Crystals that contain lithium: identification of a crystal with a specified maximum zone-centre phonon frequency without LO shift

Calculations with PBE in VASP 6.6.1 were performed for one candidate at a time, to identify which of 14 crystals that contain lithium has a maximum zone-centre phonon frequency without LO shift of 403.24 cm⁻¹ within 30.00 cm⁻¹. The candidates and their bulk moduli, as obtained in earlier calculations, are as follows.

| candidate | bulk modulus (GPa) |
|---|---|
| LiGa2 (fluorite) | 35 |
| Li2MgPbP2O8 (P-3) | 90 |
| CsLiWO4 (F-43m) | 33 |
| Li3N (P6/mmm) | 54 |
| LiPO2 (R-3m) | 108 |
| Na3LiCl4 (P-43m) | 18 |
| NaLi2F3 (I4/mmm) | 56 |
| LiZr2InNi (Cmmm) | 76 |
| BaLiGaF6 (P312) | 50 |
| Li2TaNbO6 (P4/m) | 147 |
| CaLiInF6 (P-31c) | 56 |
| LiMgP (Pnma) | 58 |
| Li3Bi (Fm-3m) | 29 |
| Li2LuMg (Heusler) | 31 |

The choice of candidates relied on earlier results for crystals that contain lithium, in which the maximum zone-centre phonon frequency without LO shift is mostly higher where the bulk modulus is higher.

The first candidate is BaLiGaF6, with a maximum zone-centre phonon frequency without LO shift of 503.32 cm⁻¹.

The result is too high. The next candidate, LiGa2, has a lower bulk modulus (35 GPa) and gives 395.19 cm⁻¹.

This crystal is the one sought, and the search ends after two runs.